# Which biaxial strain in the (100) plane gives TiPtSi (Pnma) the wanted in-plane stress

The task is to find the biaxial strain in the (100) plane that brings the in-plane stress of TiPtSi (Pnma) to -4.26 GPa within 0.80 GPa. I use MACE-MPA-0 in MACE for each run. I can only carry out calculations at -2.4, -1.2, +1.2 and +2.4 % and at no other setting.

The first run, at +2.4 %, gives 7.35 GPa. -1.2 % is the next setting I try, because the value is too high and more stretching needs more tensile stress. It yields -4.02 GPa. The result lies within the tolerance, and I end the search.